The task is to find a crystal with a shear modulus of 17.8 GPa, within 2.0 GPa, among 11 crystals of four elements. Calculations run one by one with SevenNet-l3i5 in SevenNet.

For each candidate, the mean nearest-neighbour distance is already known from earlier calculations. The values are:

```json
[
  {"candidate": "NbW4MoC6", "structure": "Cm", "mean nearest-neighbour distance (Å)": 2.19},
  {"candidate": "MnCoBiSb3", "structure": "Pm", "mean nearest-neighbour distance (Å)": 2.60},
  {"candidate": "BeCd2Se2S", "structure": "I-4m2", "mean nearest-neighbour distance (Å)": 2.44},
  {"candidate": "SrZrAg2Te4", "structure": "Cmm2", "mean nearest-neighbour distance (Å)": 2.84},
  {"candidate": "La4Se3SO2", "structure": "Pmc2_1", "mean nearest-neighbour distance (Å)": 2.62},
  {"candidate": "TaNbV2P4", "structure": "Cm", "mean nearest-neighbour distance (Å)": 2.45},
  {"candidate": "NiPt3Si3Ge", "structure": "Pm", "mean nearest-neighbour distance (Å)": 2.41},
  {"candidate": "CoNi2IrSi4", "structure": "Pm", "mean nearest-neighbour distance (Å)": 2.31},
  {"candidate": "Sr4NbSbO8", "structure": "C2/m", "mean nearest-neighbour distance (Å)": 2.19},
  {"candidate": "Li6SbAsO8", "structure": "P2", "mean nearest-neighbour distance (Å)": 1.96},
  {"candidate": "Zn4Si3GeAs8", "structure": "C2", "mean nearest-neighbour distance (Å)": 2.40}
]
```

The search relies on earlier results for crystals of four elements. In these, the shear modulus is mostly lower where the mean nearest-neighbour distance is larger.

Candidate 1 is NiPt3Si3Ge. The calculated shear modulus is 33.7 GPa. Too high. So the next pick has a larger mean nearest-neighbour distance. TaNbV2P4, with 2.45 Å, gives 78.2 GPa. The rule of thumb fails for TaNbV2P4. Other factors besides the mean nearest-neighbour distance matter. The search continues. Since the result lies above the target, we turn to a crystal with a larger mean nearest-neighbour distance, namely SrZrAg2Te4 (2.84 Å), which yields 10.3 GPa. That is too low. Next comes a crystal with a smaller mean nearest-neighbour distance: La4Se3SO2, at 2.62 Å. It gives 18.2 GPa. La4Se3SO2 meets the target with 18.2 GPa. The search took four runs.